Finding the biaxial strain in the (001) plane that gives NbC (rock salt) a chosen strain normal to the plane

The aim is to find the biaxial strain in the (001) plane at which NbC (rock salt) has a strain normal to the plane of -0.695 %, within 0.080 %. The runs use PET-OMat-S in UPET. The possible settings are -1.6, -0.8, +0.8 and +1.6 %. Values between them were not calculated.

The search starts at -1.6 %. This gives 0.812 %. The result so far was too high. Since a crystal that is stretched in a plane usually gets thinner across it, the next run used -0.8 %. It gave 0.391 %. By a linear estimate, the target lies at about +1.26 %. The run is made at +1.6 %, the nearest possible setting. It yields -0.693 %. This is within the tolerance, and the search ended.